Calculations with LDA in GPAW are used to find, among 12 crystals that contain sodium, one whose minimum direct gap equals 1.79 eV within 0.20 eV. One candidate is calculated at a time. All calculations start from structures previously relaxed with PBE. The following table gives the known mean atomic mass for all candidates.

| candidate | structure | mean atomic mass (u) |
|---|---|---|
| NaLiTa2O6 | R3 | 48.78 |
| NaSnIBr2 | P4/mmm | 85.68 |
| NaLaMgMoO6 | F-43m | 37.81 |
| NaLiTaNbO6 | C2 | 39.98 |
| NaSnBr2F | P4/mmm | 64.10 |
| Na2LiCo3O6 | C2/m | 27.14 |
| Na6BrCl5 | Cmmm | 32.92 |
| NaF | rock salt | 20.99 |
| NaBr | rock salt | 51.45 |
| NaH6SO6F | R3 | 11.74 |
| NaLi2TiCuSe4 | P-42m | 51.57 |
| BaNaTiBiO6 | F-43m | 51.32 |

Earlier results for crystals that contain sodium show that those with a higher mean atomic mass mostly have a smaller minimum direct gap. This guides the choice of the next candidate.

For NaLiTa2O6, the first crystal calculated, the minimum direct gap is 3.25 eV. As the result exceeds the target, the next candidate should have a higher mean atomic mass. NaSnBr2F, with 64.10 u, yields 0.57 eV. A linear estimate from the last two results places the target near a mean atomic mass of 57.13 u. The closest remaining candidate is NaLi2TiCuSe4, at 51.57 u, which yields 1.79 eV. With this result the target of 1.79 eV is met within the tolerance, and this crystal is therefore the answer.